Calculations with Stillinger-Weber in LAMMPS are used to find the biaxial strain in the (001) plane at which HgCdSe2 (P-4m2) has an in-plane stress of 0.77 GPa, to within 0.08 GPa. The choice is limited to -1, -0.5, +0.5 and +1 %, because runs were possible only at these settings.

The first run, at +0.5 %, gives 0.38 GPa.

Up to this point the value was too low. It is known that more stretching needs more tensile stress, so the search moved to +1 % and obtained 0.76 GPa. This is within the tolerance, so the search ended after two runs.